Which of 13 films that contain sulfur has a surface energy of 0.53 J/m², within 0.03 J/m²? We calculate the surface energy one candidate at a time with LDA in Quantum ESPRESSO 7.5. Earlier calculations give the mean nearest-neighbour distance for each candidate, as the table lists.

<table>
<tr><th>candidate</th><th>crystal structure</th><th>film</th><th>mean nearest-neighbour distance (Å)</th></tr>
<tr><td>IrSbS(100)</td><td>Pmn2_1</td><td>7.7 Å</td><td>2.341</td></tr>
<tr><td>Cd2SeS(100)</td><td>Pmn2_1</td><td>6.2 Å</td><td>2.478</td></tr>
<tr><td>Pb2SeS(110)</td><td>P4/mmm</td><td>6.0 Å</td><td>2.691</td></tr>
<tr><td>ZrPbS3(010)</td><td>Pnma</td><td>5.6 Å</td><td>2.466</td></tr>
<tr><td>ZrS(001)</td><td>P4/nmm</td><td>10.7 Å</td><td>2.541</td></tr>
<tr><td>Zn5Se2S3(11-20)</td><td>R3m</td><td>7.6 Å</td><td>2.278</td></tr>
<tr><td>MnS(110)</td><td>rock salt</td><td>6.8 Å</td><td>2.300</td></tr>
<tr><td>Pb5SeS4(100)</td><td>I4/mmm</td><td>8.3 Å</td><td>2.726</td></tr>
<tr><td>PdS2(010)</td><td>Pbca</td><td>11.2 Å</td><td>2.141</td></tr>
<tr><td>ZnCd2Te2S(010)</td><td>Imm2</td><td>6.5 Å</td><td>2.542</td></tr>
<tr><td>Cd5Te4S(11-20)</td><td>R3m</td><td>8.9 Å</td><td>2.657</td></tr>
<tr><td>Sc2SeS2(100)</td><td>I-4m2</td><td>9.4 Å</td><td>2.467</td></tr>
<tr><td>ZnS(10-10)</td><td>P6_3mc</td><td>4.3 Å</td><td>2.158</td></tr>
</table>

The choice follows a trend from earlier results for films that contain sulfur: where the mean nearest-neighbour distance is larger, the surface energy is mostly lower. The first candidate is Cd5Te4S(11-20), and its surface energy comes out at 0.32 J/m². We are below the target and move to a smaller mean nearest-neighbour distance: ZnCd2Te2S(010), at 2.542 Å, yields 0.44 J/m². By linear estimate from the last two results, the target lies near a mean nearest-neighbour distance of 2.456 Å. The closest remaining candidate, ZrPbS3(010) at 2.466 Å, gives 0.81 J/m². The linear estimate through the last two points is a mean nearest-neighbour distance of 2.524 Å. The nearest candidate still open is ZrS(001), with 2.541 Å. The result is 0.53 J/m². This is the crystal in question, and the search ends after four runs.